Using the unnamed code and PBEsol, we search for the biaxial strain in the (110) plane at which SrTaO3 (cubic perovskite) reaches a volume per atom of 13.29 Å³ within 0.04 Å³. Calculations are available only at the following settings: 0, +1.5, +3 and +4.5 %.

At 0 %, the first result is 12.97 Å³. Recall that stretching a crystal usually gives it more volume. The value so far being too low, the next run takes +3 %, and the result is 13.37 Å³. The results at 0 % and +3 % bracket the target. At +1.5 %, in between, we obtain 13.17 Å³. Since +1.5 % and +3 % are neighbours and their results straddle 13.29 Å³ without either falling within the tolerance, no available setting fits. The best we can do is +3 %, at 13.37 Å³. Drawing a straight line between the two results, the target is reached at about +2.4 %.